Here the aim is to adjust the biaxial strain in the (001) plane until the density of AlGa5P2N4 (Cm) comes within 0.01 g/cm³ of 4.69 g/cm³. Each run is a calculation with MACE-MPA-0 in MACE. It should be kept in mind that runs are possible at -2, -1, 0, +1 and +2 % and at no other settings.

To begin with, we try −2 %, and the result is 4.92 g/cm³. The value so far is too high. We know that stretching a crystal usually lowers its density, so the next setting to try is −1 %. It gives 4.87 g/cm³. A linear estimate from the last two runs places the target near +2.6 %. The closest setting we can use is +2 %, and there the result is 4.70 g/cm³. Since this value is close enough to the target of 4.69 g/cm³, the search is complete. It took three runs.

All of the calculations described above are gathered below, listed in the order in which they were made.

```
strain (%)  density (g/cm³)
−2                     4.92
−1                     4.87
2                      4.70
```